One candidate at a time, the mean nearest-neighbour distance of 11 crystals that contain hafnium is calculated with PET-MAD-S 1.6 in UPET until one comes to 2.27 Å, within 0.02 Å. For all candidates, the mean atomic mass is known beforehand:

```
candidate            mean atomic mass (u)
Hf2TaSi3C6 (P3m1)                   57.85
Hf2VN3 (P-3m1)                      74.99
ZrHfCN (P-6m2)                      73.93
Zr2HfNbO8 (Pmm2)                    48.49
Hf3TaSiGe (Aem2)                   136.19
HfPdGe (P4/nmm)                    119.18
SrHfO3 (I4/mcm)                     62.82
Sc2Hf3PC4 (R3m)                     70.44
Hf3Al3C5 (P6_3/mmc)                 61.50
ZrHfTiPb3O9 (P3m1)                  72.21
Hf2TiMoSi4 (Pmmm)                   76.64
```

Earlier results for crystals that contain hafnium show that those with a higher mean atomic mass mostly have a larger mean nearest-neighbour distance. This guides the choice.

For ZrHfTiPb3O9, the first candidate, the mean nearest-neighbour distance comes out as 2.07 Å. To bring the value up, Hf2TiMoSi4 is taken next, with a higher mean atomic mass of 76.64 u. It gives 2.59 Å. Since the value is above the target, a candidate with a lower mean atomic mass follows: ZrHfCN, at 73.93 u. Result: 2.27 Å. This crystal meets the criterion, so no further candidates are checked.